# Finding a wanted minimum direct gap among crystals of three elements

The aim is to find, among 11 crystals of three elements, a crystal whose minimum direct gap is 2.777 eV within 0.100 eV. We use PBE in CP2K 2026.2 and calculate one candidate at a time. We took the structures as relaxed with r2SCAN and did not relax them again.

The known mean atomic mass of each candidate is given in the following table.

```
candidate,structure,mean atomic mass (u)
YNbO4,Cmmm,41
ZrSiO4,Pmma,31
TiSi2O6,C2/c,22
TaInO4,P2/c,60
AlIn2N3,C2/m,50
SrSn6N8,Imm2,61
CuBiF4,R-3m,58
CaGe6N8,Imm2,39
MgTiO3,C2/m,24
Pb2SeS,C2/m,131
GeSnO4,P6_3mc,43
```

In earlier results for crystals of three elements, a higher mean atomic mass usually came with a smaller minimum direct gap. The search makes use of this. For GeSnO4, the first candidate, the minimum direct gap is 2.105 eV. Too low, so we pick a lower mean atomic mass. For MgTiO3, with 24 u, we get 2.800 eV. This is the crystal we were after, which ends the search after two runs.